I searched for the pressure that gives HfO2 (P4_2/nmc) a lattice parameter c of 5.187 Å, accepting a deviation of 0.007 Å. All runs used PBE with CP2K 2026.2. Calculations can only be run at the following settings: 0, 2.5, 5, 7.5 and 10 GPa.

At 0 GPa, the calculation gives 5.224 Å.
Because pressure usually shortens the lattice parameters, and the current value is too high, the appropriate next step is 2.5 GPa. The run there gives 5.185 Å.
This meets the target within the tolerance. The search is complete after two runs.
Exactly 5.187 Å would be expected at about 2.37 GPa, by interpolation between the runs.